This part concerns SiO2 (rutile). Using PBEsol calculations in Elk 10.4.9, I search for the biaxial strain in the (001) plane at which its band gap is 5.216 eV, give or take 0.010 eV. The starting point was a set of structures relaxed earlier with PBE. For this question I am limited to the settings -1.5, -1, -0.5 and 0 %, and I cannot place runs between them.

I started at 0 %, which gives 4.974 eV. First run: extreme setting, value too low. Remaining settings lie on one side. Run at -0.5 % gives 5.051 eV. On a linear estimate through the last two runs, the target lies at about -1.57 %. I used -1.5 %, the nearest available, and obtained 5.215 eV. With that, the target of 5.216 eV is met within the tolerance, after three runs in total.